The aim of this search is the share of Al replaced by Zn that brings the distance to the site's neighbours of LiAl (Fd-3m) to 2.6977 Å within 0.0200 Å. All runs use PBEsol in GPAW. I have set up calculations at 0, 3.12, 6.25 and 12.5 % only. Settings between these values are not possible.

At 12.5 % I get 2.6608 Å. First run: extreme setting, value too low. Remaining settings lie on one side. Run at 6.25 % gives 2.6613 Å. The result is still short of the target, so I went further, to 0 %. The result there is 2.7453 Å. Fitting a line to the last two runs puts the target at about 3.5 %, so I went to 3.12 % as the nearest setting. It gives 2.6624 Å. I end this search without a setting that fits. The results for the neighbouring settings 0 % and 3.12 % lie on either side of 2.6977 Å, yet both fall outside the tolerance. I report 3.12 % as the closest, with 2.6624 Å, and note that a straight line between the two results would reach the target at about 1.8 %.